This section identifies which of 9 crystals of space group I4mm has a formation energy of -3.10 eV/atom, within 0.10 eV/atom. We calculated candidates one by one with LDA in VASP 6.6.1.

The candidates and their mean nearest-neighbour distance, taken from earlier calculations, are given below.

```
candidate      mean nearest-neighbour distance (Å)
ZrTiPb2O6                                   2.0409
MoSiGe                                      2.6041
LaYMgO4                                     2.0500
TaNbVC3                                     2.1162
CaFe2AsP                                    2.3526
SrLi2TaNbO7                                 2.0172
Ta2NbW5C2N6                                 2.1444
SrNiGe3                                     2.5002
Zr2TiSnPb4O12                               2.0755
```

Among crystals of space group I4mm, a larger mean nearest-neighbour distance mostly goes with a higher formation energy, according to earlier results. This trend guided the search.

For ZrTiPb2O6, the first candidate, the formation energy is -2.75 eV/atom. To lower the result, we chose SrLi2TaNbO7, whose mean nearest-neighbour distance is smaller (2.0172 Å). This gives -3.06 eV/atom. The result lies within the tolerance. This crystal is the one sought for a target of -3.10 eV/atom, found after two runs.